Runs with HSE06 in VASP 6.6.1 are used to find the biaxial strain in the (0001) plane at which the band gap of YScGaN3 (P3m1) equals 1.80 eV within 0.01 eV. All structures were taken after a relaxation with PBEsol. Calculations are available only at the following settings: -3.6, -2.4, -1.2 and 0 %.

The first run, at 0 %, gives 1.83 eV.

Starting at an extreme setting gave a value above the target. The remaining candidates therefore all lie on one side, and −2.4 % is tried next. The result is 1.75 eV.

Drawing a straight line through the last two results puts the target near −0.9 %. At the nearest setting, −1.2 %, the result is 1.80 eV.

That falls within the tolerance, which ends the search. It took three runs in total.